At which thickness of a film with (10-10) faces does the mean nearest-neighbour distance of CoPdO2 (R-3m) reach 1.848 Å, within 0.001 Å? We answer this with r2SCAN calculations in the unnamed code. Only a fixed set of settings can be used. These are 4.1, 5, 5.8 and 6.6 Å.

The first run, at 6.6 Å, gives 1.863 Å. We started at an extreme setting. The value there is too high. This leaves settings on one side only. Next comes 5 Å, with a result of 1.857 Å. This is closer, but still short of the target. The next run is at 4.1 Å, further on. The result is 1.848 Å. That is within the tolerance, so the search stops here.